### Setting the lattice parameter a of FeCo (CsCl type) with the pressure: a worked example

The target is a lattice parameter a of 2.812 Å for FeCo (CsCl type). A deviation of up to 0.001 Å is acceptable. We change the pressure and calculate with EAM in LAMMPS. Keep in mind that only a few settings are available. They are 0, 1.5, 3 and 4.5 GPa.

First we try 0 GPa. We obtain 2.833 Å. The current value is too high. Here the physics helps, since pressure usually shortens the lattice parameters. The next setting is therefore 1.5 GPa. It gives 2.826 Å.

Draw a straight line through the last two runs. It reaches the target at about 4.5 GPa. The nearest available setting is 4.5 GPa, which gives 2.812 Å. We have hit the target within the tolerance. The search is over.